We look for a crystal with a longitudinal speed of sound of 6.05 km/s, allowing 0.10 km/s, among 10 crystals of four elements. One candidate at a time is calculated with PET-OMat-S in UPET 0.3.1.

For all candidates the mean atomic mass is known beforehand. The table below gives it.

```
candidate           mean atomic mass (u)
CoRuSiGe (Pm)                      65.18
FeCo8Se3S5 (I4mm)                  54.38
AlGaTeS2 (Pmm2)                    57.69
Mn3PtIrMo3 (Pm)                   105.00
Al6Co2NiRu3 (Cmmm)                 53.47
TaNb2WP4 (Amm2)                    84.31
LaMnBiO (P4/nmm)                  104.71
Mg2Si2AsP3 (C2)                    34.08
ZrFePdSi2 (I-4m2)                  61.93
MgSiSbAs (P-4)                     62.27
```

For crystals of four elements, previous results suggest a simple guide: where the mean atomic mass is higher, the longitudinal speed of sound is mostly lower. The candidates are picked with this in mind.

We begin with Mg2Si2AsP3. Its longitudinal speed of sound comes out as 6.49 km/s. The value is too high. A higher mean atomic mass should help, so Al6Co2NiRu3 (53.47 u) is next. Its result is 6.65 km/s. The rule of thumb fails for Al6Co2NiRu3, whose result lies further from the target. Something besides the mean atomic mass plays a part, and the search continues. Since the result lies above the target, we turn to a crystal with a higher mean atomic mass. This is CoRuSiGe, at 65.18 u, and it gives 6.01 km/s. With this result the search is complete, and this is the crystal that was looked for.